# Searching among crystals of space group P4mm for a given density

Among 13 crystals of space group P4mm, we look for one whose density is 7.90 g/cm³, allowing 0.20 g/cm³. Each candidate's density is calculated in turn using PET-OMAD-S in UPET.

For each candidate, the mean atomic mass is known in advance, as the following table shows.

| candidate | mean atomic mass (u) |
|---|---|
| Na2Cu2TeSe | 63.3 |
| GaInSbP | 84.3 |
| Li2PbBiN | 88.8 |
| RbNbO3 | 45.3 |
| AlW2Si3 | 79.8 |
| CaTi2PbO6 | 43.9 |
| TaAlCoRu | 92.0 |
| Ga2InAsP2 | 65.2 |
| MoTeO6 | 39.9 |
| Sr2H2BrCl | 48.8 |
| ScGa2InN4 | 44.4 |
| TiPbSe3 | 98.4 |
| Ba2ZrTiO6 | 51.0 |

Earlier results for crystals of space group P4mm show that those with a higher mean atomic mass mostly have a higher density, and we use this to guide the choice of the next candidate.

We start with Sr2H2BrCl and obtain a density of 4.07 g/cm³. Since the result is below the target, we turn to a crystal with a higher mean atomic mass, namely Li2PbBiN (88.8 u). It gives 7.78 g/cm³. The search is thus finished after two runs, since this crystal is the one we set out to find.